At which biaxial strain in the (001) plane does TiNiSi (Pnma) have a strain normal to the plane of 1.475 %? A deviation of up to 0.100 % is accepted. The search uses PBEsol calculations run in the unnamed code. Runs are possible only at the following settings: -2, -1, +1 and +2 %.

The first setting is +1 %. It yields -0.676 %. The last result was too low. It follows from physics that a crystal that is stretched in a plane usually gets thinner across it. The search accordingly proceeds to -1 %. The run gives 0.703 %. Drawing a straight line through the last two runs puts the target at about -2.1 %. The run is made at -2 %, as close as possible. It gives 1.433 %. The tolerance is met. The search concludes with three runs in total.

Every run described above appears in the next table. The order matches the order of the calculations.

<table>
<tr><th>strain (%)</th><th>normal strain (%)</th></tr>
<tr><td>1</td><td>-0.676</td></tr>
<tr><td>-1</td><td>0.703</td></tr>
<tr><td>-2</td><td>1.433</td></tr>
</table>